**Determination of the biaxial strain in the (110) plane at which PbTe (rock salt) attains a prescribed maximum zone-centre phonon frequency without LO shift**

For PbTe (rock salt), the biaxial strain in the (110) plane is sought at which the maximum zone-centre phonon frequency without LO shift amounts to 47.4 cm⁻¹, with a tolerance of 1.0 cm⁻¹. Calculations with PBE in Quantum ESPRESSO 7.5 serve to find it. The settings open to calculation are restricted to -1.5, -1, -0.5 and 0 %.

At -1 %, the first run yields 41.5 cm⁻¹. The value obtained is too low. To establish which way to go, a further run is carried out at 0 %, which yields 26.9 cm⁻¹. From a straight line through the two most recent results, the target is expected at about -1.40 %. At -1.5 %, the closest setting available, 47.5 cm⁻¹ is obtained. The tolerance is thereby met, and no further runs are needed.